At which strain along [001] under uniaxial stress does ZrTi6PtSi8 (Pm) have a volume per atom of 14.95 Å³, within 0.01 Å³? The calculations below, done with PBEsol in VASP, answer this. The available settings for runs are 0, +0.75, +1.5 and +2.25 %, and no others.

At 0 %, the first run gives 14.87 Å³. The value so far is too low. Since stretching a crystal usually gives it more volume, the next run was +0.75 %, which gave 14.91 Å³. The last two runs give a linear estimate of about +1.50 %. The next run is at +1.5 %, the nearest setting, and gives 14.95 Å³. This lies within the tolerance of the target, which ends the search.